**Finding the thickness of a film with (10-10) faces at which GaAs (wurtzite) reaches a given surface energy**

We wish to determine the thickness of a film with (10-10) faces for which GaAs (wurtzite) has a surface energy of 0.853 J/m², allowing a tolerance of 0.001 J/m². Each trial is a calculation with PET-OMAD-S+D3(BJ), carried out in UPET. Calculations are available only at the following settings: 3.4, 6.9, 10.3 and 13.7 Å.

A first calculation at 6.9 Å gives a value of 0.840 J/m².

Because the value is too low and its dependence on the setting is not yet known, a second run follows at 3.4 Å. It gives 0.747 J/m².

The result moved away from the target. A run on the opposite side, at 10.3 Å, yields 0.853 J/m².

The result is within the tolerance, so the target of 0.853 J/m² is met and no further runs are needed.

The table that follows records each of the preceding runs, listed in the order in which they were carried out.

```
thickness (Å),surface energy (J/m²)
6.9,0.840
3.4,0.747
10.3,0.853
```